### Finding the pressure at which MgO (rock salt) reaches a target band gap

At which pressure does the band gap of MgO (rock salt) come to 7.814 eV, within 0.080 eV? This is determined with G0W0@PBE in ABINIT. Before the calculations, each structure was relaxed with PBEsol. Calculations are available only at 0, 3, 6 and 12 GPa.

Starting at 0 GPa, the result is 7.214 eV. With the first run at an end of the range and its value too low, the remaining candidates all lie on one side. 3 GPa comes next and yields 7.439 eV. A straight line through the last two runs reaches the target at about 8.0 GPa. The nearest available setting, 6 GPa, gives 7.650 eV. Continuing in the same direction to 12 GPa gives 8.046 eV, as the last step was not large enough. The search ends without a match: 6 GPa and 12 GPa are adjacent settings whose results bracket 7.814 eV, but both lie outside the tolerance. 6 GPa comes closest, at 7.650 eV, and a straight line between the two results meets the target near 8.5 GPa.

The following table collects all runs from the preceding description, in the order in which they were made.

```
pressure (GPa)  band gap (eV)
0                       7.214
3                       7.439
6                       7.650
12                      8.046
```